**A screen of crystals that contain cadmium by mean nearest-neighbour distance**

Using PBE in VASP 6.6.1, we calculate the mean nearest-neighbour distance of 10 crystals that contain cadmium one by one until one reaches 2.540 Å, within 0.020 Å. Each candidate's mean atomic mass is known from the start and appears in the following table.

| candidate | mean atomic mass (u) |
|---|---|
| CdSnO2 (P4/mmm) | 65.78 |
| ScCd3Ag4 (Im-3m) | 101.71 |
| CdPt5As (P4/mmm) | 166.10 |
| ZnCd3PbTe4Se (C222) | 119.92 |
| CdHgAsI (R3m) | 128.71 |
| ZnCd3S4 (P3m1) | 66.36 |
| Cd5PbTe6 (C2/m) | 127.90 |
| Mn2CdFe4Sn (R-3m) | 70.55 |
| CdHg3SeS3 (Amm2) | 111.17 |
| MnCdSn2O6 (R3) | 50.08 |

To choose among the candidates, we use what earlier results for crystals that contain cadmium show: a higher mean atomic mass mostly comes with a larger mean nearest-neighbour distance.

First calculated is ZnCd3PbTe4Se, and the result is 2.772 Å.

Since the result lies above the target, we turn to a crystal with a lower mean atomic mass. This is Mn2CdFe4Sn, at 70.55 u, and it gives 2.610 Å.

The value is too high. A lower mean atomic mass should help, so CdSnO2 (65.78 u) is next. Its result is 2.460 Å.

Because this is too low, we try ZnCd3S4, which has a higher mean atomic mass (66.36 u), and obtain 2.487 Å.

The search stops here without a result. Applied to the results so far, the rule used in this search narrows the mean atomic mass of the wanted crystal to the interval from 66.36 u to 70.55 u. No untried candidate lies in that interval. The closest computed value is 2.487 Å, which is that of ZnCd3S4.